**Volume per atom of HgCdTe2 (R3m) as a function of strain along [1-100] under uniaxial stress**

We search for the strain along [1-100] under uniaxial stress that brings the volume per atom of HgCdTe2 (R3m) to 33.680 Å³. The tolerance is 0.010 Å³. All runs use LDA in CP2K. We can run at -1.5, -1, -0.5 and 0 %. No other settings are possible.

We start at 0 %. The result is 33.759 Å³. So far the result is too high. Since stretching a crystal usually gives it more volume, the next run uses -0.5 %. The result is 33.710 Å³. A straight line through the two latest points suggests -0.81 %. Running at -1 %, as close as the settings allow, gives 33.658 Å³. No setting meets the target. The results for the neighbours -1 % and -0.5 % bracket 33.680 Å³, but both miss the tolerance. The nearest is -1 %, at 33.658 Å³. Linear interpolation puts the target near -0.79 %.